Here the task is to find, among 9 crystals that contain iodine, a crystal whose band gap is 1.34 eV, with a tolerance of 0.06 eV. Each candidate is calculated separately with HSEsol, running VASP. For the structures I relied on a prior relaxation with rev-vdW-DF2, a separate method from the one behind these numbers.

The table below lists the mean atomic mass of each candidate, which is already known.

```
candidate	structure	mean atomic mass (u)
GeSnI2Br2	R3m	101
TiAsI	P3m1	83
SnPbI2Br2	R3m	123
MnI2	CdI2 type	103
CrGaS2I2	Pmm2	73
BiIO	P4/nmm	117
SrSnI2Br2	R3m	103
PbI2	CdI2 type	154
PbI2	P6_3mc	154
```

I rely on a pattern seen earlier for crystals that contain iodine: those with a higher mean atomic mass mostly show a larger band gap.

I start with BiIO, whose band gap comes out at 2.21 eV. The result is too high. The next candidate should have a lower mean atomic mass, so I take TiAsI, with 83 u, and obtain 1.34 eV. The result lies within the tolerance of the target, which makes this the crystal I wanted.